To locate the shear strain between [110] and [001] at which BaLiF3 (cubic perovskite) attains a minimum direct gap of 6.572 eV within 0.006 eV, we performed PBEsol calculations in VASP at several settings. Within the present set of calculations, the setting can take only the values 0, +1.5, +3 and +4.5 %, and values in between are not accessible.

Starting at 0 %, we obtain 6.610 eV. With the first run placed at the outermost setting and its result above the target, every remaining candidate lies on one side. The next step is +1.5 %, and it gives 6.573 eV. Since this falls inside the tolerance, the search ends, after two runs in total.